# Target volume per atom for TiMoS4 (P-6m2), varying the strain along [1-100] under uniaxial stress

This search looks for the strain along [1-100] under uniaxial stress that brings the volume per atom of TiMoS4 (P-6m2) to 17.238 Å³, within 0.010 Å³, using LDA in CP2K 2026.2. Calculations are available at -0.75, 0, +0.75 and +1.5 % and at no other settings.

Run one is at +0.75 % and gives 17.313 Å³.

Next run: −0.75 %, chosen because the value is too high and stretching a crystal usually gives it more volume. It gives 17.179 Å³.

A straight line through the last two runs reaches the target at about −0.09 %. The nearest available setting is 0 %, which gives 17.245 Å³.

The search ends with this run, as the result lies within the tolerance.